I want to find the pressure at which La2ScAlO6 (P4/mmm) has a mean nearest-neighbour distance of 2.043 Å, within 0.001 Å. For this, I run LDA calculations in VASP. I can run the calculations only at the following settings: 0, 1.5, 3 and 4.5 GPa.

At 0 GPa, the first calculation yields 2.053 Å. The last run left the value too high. Given that pressure usually brings the atoms closer together, the next setting should be 1.5 GPa. With it I get 2.048 Å.

I estimate the target at about 3.0 GPa with a straight line through the previous two runs. Running at 3 GPa, the nearest setting, I obtain 2.043 Å. This is within the tolerance, so I stop here.